In this exercise, the strain along [1-100] under uniaxial stress is varied until the transverse strain of Ga3InS4 (P3m1) equals −0.37 % within 0.04 %. The values are calculated with MACE-MPA-0+D3(BJ) using MACE 0.3.16. Runs may be carried out at -3, -1.5, +1.5 and +3 %, and at no other settings.

At +1.5 %, the initial run gives −0.24 %. We know from physics that a crystal that is stretched in one direction usually shrinks across it. With the present value too high, the appropriate next setting is +3 %, and the calculation there gives −0.45 %. We conclude that the target of −0.37 % cannot be met with the available settings. It falls between the results for +1.5 % and +3 %, neighbours in the list, and both miss the tolerance. The closest result, −0.45 %, belongs to +3 %. A linear fit between the two points reaches the target at about +2.4 %.